**Finding a crystal with a chosen effective hole mass among crystals that contain lithium**

Search over 9 crystals that contain lithium for an effective hole mass of 0.521 mₑ, within 0.070 mₑ. One PBEsol calculation per candidate, run in VASP. Known minimum direct gaps of the candidates, from earlier calculations:

| candidate | minimum direct gap (eV) |
|---|---|
| SrLi3GaTe4 (P-43m) | 0.8 |
| SrLi4Se2I2 (P4/mmm) | 2.0 |
| LiHf2BiO6 (R3) | 3.1 |
| Li3As (P6/mmm) | 1.1 |
| Ca3Li3SbAsP (P-6) | 1.0 |
| Cs2LiInCl6 (R-3m) | 3.3 |
| NaLi2CuS2 (P-6m2) | 0.6 |
| BaLiH3 (cubic perovskite) | 2.5 |
| LiTi2AlO6 (Pmm2) | 3.2 |

In earlier results for crystals that contain lithium, minimum direct gap and effective hole mass mostly rise together: a larger minimum direct gap goes with a larger effective hole mass. The next candidate is chosen on that basis.

Run 1, Ca3Li3SbAsP: 0.252 mₑ. Too low, so a crystal with a larger minimum direct gap is next: Li3As (minimum direct gap 1.1 eV). It gives 0.578 mₑ. This crystal meets the target within the tolerance. The search stops here.